Tuning the strain normal to the plane of ZrSnPb2O6 (Amm2) by biaxial strain in the (001) plane

We look for the biaxial strain in the (001) plane that brings the strain normal to the plane of ZrSnPb2O6 (Amm2) to 3.04 %, to within 0.20 %, with MACE-MPA-0 calculations run in MACE. Calculations are limited to the settings -2, -1, +1 and +2 %.

The first run, at +2 %, gives −1.64 %. The current result is too low. Because a crystal that is stretched in a plane usually gets thinner across it, the step goes to +1 %. It gives −0.91 %. Right direction, too small a step. The next run is further on, at −1 %, and gives 1.22 %. The linear estimate from the last two runs is about −2.7 %, so the next run is at −2 %, the closest available setting: 3.08 %. The result is close enough to 3.04 %, and the search ends here.